The goal is to find the biaxial strain in the (0001) plane that gives Zr3NbC4 (R-3m) a volume per atom of 12.43 Å³, within 0.03 Å³. Calculations with PBEsol in VASP 6.6.1 are used for this. Results can be computed for -2, -1, 0, +1 and +2 %, but not for any other setting.

A first run is made at -1 %. It gives 12.09 Å³.

So far the result is too low. Since stretching a crystal usually gives it more volume, the next setting should be +1 %. The run with +1 % gives 12.43 Å³.

The target of 12.43 Å³ is met within the tolerance. The search took two runs.